The task is to find, among 9 crystals that contain vanadium, a crystal whose Fermi velocity is 3.30 ×10⁵ m/s, within 0.08 ×10⁵ m/s. Each candidate is calculated in turn with PBEsol+SOC as implemented in FLEUR MaX-R8.1. The geometries were taken from a preceding relaxation with PBEsol.

For all candidates, the mean atomic mass is known in advance, as given in the following table.

```json
[
  {"candidate": "TaVC2", "structure": "P-3m1", "mean atomic mass (u)": 63.98},
  {"candidate": "VWC2", "structure": "P-3m1", "mean atomic mass (u)": 64.70},
  {"candidate": "VMoN2", "structure": "P4/mmm", "mean atomic mass (u)": 43.73},
  {"candidate": "TiVGe2", "structure": "P4/mmm", "mean atomic mass (u)": 61.02},
  {"candidate": "TiVB2", "structure": "P4/mmm", "mean atomic mass (u)": 30.11},
  {"candidate": "HfVNi2", "structure": "P4/mmm", "mean atomic mass (u)": 86.70},
  {"candidate": "TiVC2", "structure": "P4/mmm", "mean atomic mass (u)": 30.71},
  {"candidate": "TiVSi2", "structure": "P4/mmm", "mean atomic mass (u)": 38.74},
  {"candidate": "VMoC2", "structure": "P-3m1", "mean atomic mass (u)": 42.73}
]
```

In crystals that contain vanadium, as earlier results show, those with a higher mean atomic mass mostly have a lower Fermi velocity. The search is directed accordingly. The search begins with TiVB2. Its Fermi velocity is 5.87 ×10⁵ m/s. Since the result is too high, the next candidate should have a higher mean atomic mass. We choose VWC2, with 64.70 u, and obtain 3.32 ×10⁵ m/s. The search thus ends with this crystal, which meets the target within the tolerance.